Finding the share of Ta replaced by Nb that gives TaNO (P2_1/c) a target density

At which share of Ta replaced by Nb does the density of TaNO (P2_1/c) come to 9.5 g/cm³, within 0.2 g/cm³? We answer this with calculations using PET-OMat-S in UPET 0.3.1. The setup permits runs at 0, 25, 75 and 100 %. No intermediate or further settings enter the calculation.

Starting at 0 %, we find 10.7 g/cm³. The value from the first run is too high. That run used an extreme setting, so the search moves to the one side left open and tries 25 %. The result is 9.6 g/cm³. We accept 25 %, which gives 9.6 g/cm³ and thus meets the target after two runs.